Searching over pressure for a target volume per atom in Ru (hcp)

Here we search for one setting. What pressure brings the volume per atom of Ru (hcp) to 13.026 Å³? We accept any result within 0.010 Å³. The runs use VASP with PBEsol. Keep in mind that we cannot pick any setting we like. Runs exist for 0, 2, 4, 6 and 8 GPa and nothing else.

The first run is at 4 GPa. It gives 13.165 Å³. We are too high at the moment. Recall that pressure lowers the volume per atom. This points us to 8 GPa, which gives 13.026 Å³. That is within the tolerance, so the search ends.